The question here is which of 13 crystals of space group C2/m has a maximum zone-centre phonon frequency without LO shift of 551.62 cm⁻¹, within 10.00 cm⁻¹. The maximum zone-centre phonon frequency without LO shift is calculated with PBE in the unnamed plane-wave code, one candidate at a time. For reference, these are the mean nearest-neighbour distances of the candidates, known from earlier calculations:

```
candidate   mean nearest-neighbour distance (Å)
Sc4InN5                                   2.229
Sc3Al2N5                                  2.090
Sc4AlInN6                                 2.194
BaAu2PbO4                                 2.105
Ti2V2WMo                                  2.694
Sc3AlN4                                   2.175
MgGeO3                                    1.820
Ba2PbBiS6                                 2.788
Sc4Al3InN8                                2.129
Sc4In3N7                                  2.244
Zn2Al5                                    2.808
Li2TiCoO4                                 2.027
Ti5Nb2N7                                  2.119
```

What helps here is that, for crystals of space group C2/m, earlier results show a larger mean nearest-neighbour distance mostly going with a lower maximum zone-centre phonon frequency without LO shift. I picked candidates on that basis.

1. First came Sc4InN5. Its maximum zone-centre phonon frequency without LO shift came out at 580.86 cm⁻¹.
2. Since the result is above the target, I moved to a larger mean nearest-neighbour distance and took Sc4In3N7 (2.244 Å), which gave 557.33 cm⁻¹.

That matches the target of 551.62 cm⁻¹ within the tolerance, so this is the crystal I was looking for. It took two runs to find it.